Calculations with UPET at the PET-MAD-S 1.6 level were used to find the biaxial strain in the (0001) plane for which the density of HgGeO3 (R32) lies within 0.020 g/cm³ of 9.369 g/cm³. Only a fixed set of settings could be run, namely -3, -2, -1 and 0 %.

The starting point was -1 %, where the value came out as 9.252 g/cm³. The last result was too low, and because stretching a crystal usually lowers its density, the following run used -3 %. It returned 9.477 g/cm³.

The last two runs, joined by a straight line, point to about -2.0 %. I therefore calculated at -2 % and obtained 9.370 g/cm³. This is within the tolerance, so the search ended there after three runs.